For SnO2 (rutile), the minimum direct gap is to be brought to 1.64 eV within 0.02 eV by choosing the biaxial strain in the (001) plane. Runs use r2SCAN in VASP. The available settings are -1.6, -0.8, 0, +0.8 and +1.6 %, and no others.

The search begins at 0 %, which gives 1.73 eV.

Too high. The direction is not yet known, so a second run is made at +1.6 %. It gives 1.57 eV.

A straight line through the last two runs reaches the target at about +0.90 %. The nearest available setting, +0.8 %, gives 1.65 eV.

That is within the tolerance, so the search ends here.